Which of 15 crystals that contain scandium has a maximum zone-centre phonon frequency without LO shift of 697.80 cm⁻¹, within 20.00 cm⁻¹? The search answers this by calculating one candidate at a time with PET-MAD-S 1.6 in UPET.

The table shows the mean nearest-neighbour distance for each candidate. These values were obtained in earlier calculations.

| candidate | structure | mean nearest-neighbour distance (Å) |
|---|---|---|
| Sc5AlN6 | P2/m | 2.181 |
| ScZn2Au | Heusler | 2.754 |
| Li3ScCl4F2 | I4/mmm | 2.166 |
| YSc2Ga2N5 | I4mm | 2.109 |
| Sc2Zr2Al3 | P6/mmm | 2.824 |
| ScAg | CsCl type | 2.964 |
| ScGa2Au | Heusler | 2.818 |
| ScInN2 | P4/nmm | 2.237 |
| Sc2AlInN4 | R3m | 2.189 |
| Sc2AlIn2N5 | Imm2 | 2.186 |
| YSc4InN6 | C2/m | 2.235 |
| ScSe | rock salt | 2.727 |
| Na3ScBr4F2 | I4/mmm | 2.435 |
| ScP | rock salt | 2.663 |
| Lu2ScTl9 | P-3m1 | 3.280 |

The choice of candidates is guided by earlier results. For crystals that contain scandium, those with a larger mean nearest-neighbour distance mostly have a lower maximum zone-centre phonon frequency without LO shift.

A first calculation for ScAg yields a maximum zone-centre phonon frequency without LO shift of 162.42 cm⁻¹. The target is higher than this. A smaller mean nearest-neighbour distance is needed. Li3ScCl4F2, with 2.166 Å, yields 848.58 cm⁻¹. A linear estimate gives about 2.341 Å for the mean nearest-neighbour distance. Among the remaining crystals, Na3ScBr4F2 at 2.435 Å is nearest. It gives 544.29 cm⁻¹. A straight line through the last two results puts the target at a mean nearest-neighbour distance of about 2.299 Å. Among the remaining candidates, ScInN2 comes nearest, at 2.237 Å. It gives 594.35 cm⁻¹. Too low a value calls for a smaller mean nearest-neighbour distance. The next candidate is Sc5AlN6, at 2.181 Å. The result is 705.26 cm⁻¹. The target of 697.80 cm⁻¹ is reached within the tolerance. This crystal is the answer, found after five runs.